Finding the strain along [11-20] under uniaxial stress that gives Al4Se3S (P3m1) a wanted transverse strain

The aim is to find the strain along [11-20] under uniaxial stress at which Al4Se3S (P3m1) has a transverse strain of 0.12 %, to within 0.02 %. Runs are made with PBE+D3(BJ) in VASP 6.6.1. Possible runs are restricted to the settings -1, -0.5, +0.5 and +1 %.

Run 1 is at +0.5 %. It gives −0.11 %. Current value: too low. Because a crystal that is stretched in one direction usually shrinks across it, the search moves toward −0.5 %. Result: 0.11 %. That is close enough to the target 0.12 %, and the search ends after two runs.